The task is to find, among 11 crystals that contain phosphorus, one whose minimum direct gap is 2.03 eV to within 0.06 eV. Each candidate is calculated in turn with PBE0@PBE in GPAW. The crystal structures were relaxed beforehand with a different method, r2SCAN.

We do know one thing in advance: the mean atomic mass of each candidate, listed below.

| candidate | mean atomic mass (u) |
|---|---|
| GaAlP2 (Cm) | 39.7 |
| InP (wurtzite) | 72.9 |
| AlIn2AsP2 (Imm2) | 65.6 |
| KMgP (P4/nmm) | 31.5 |
| Al2InP3 (P3m1) | 43.6 |
| Y2BeP2S (P-6m2) | 46.8 |
| In2BAsP2 (Imm2) | 62.9 |
| AlPO4 (P3_121) | 20.3 |
| CaP2C (R-3m) | 28.5 |
| Lu2BeP2S (P-6m2) | 75.5 |
| Al3SbAsP (P3m1) | 51.4 |

For crystals that contain phosphorus, earlier results give a useful rule: the mean atomic mass and the minimum direct gap mostly move in opposite directions, so a higher mean atomic mass points to a smaller minimum direct gap. We let this guide the search. Our first calculation is for KMgP, with a result of 3.21 eV. That is too high, so we turn to a crystal with a higher mean atomic mass: Al2InP3, with 43.6 u. It gives 3.40 eV. Here the rule of thumb fails: Al2InP3 takes us further from the target. The mean atomic mass alone does not decide the result, but we continue. To bring the result down, we pick a crystal with a higher mean atomic mass, namely Al3SbAsP at 51.4 u. The calculation gives 2.06 eV. This crystal is the one we were looking for, since its result lies within the tolerance of the target.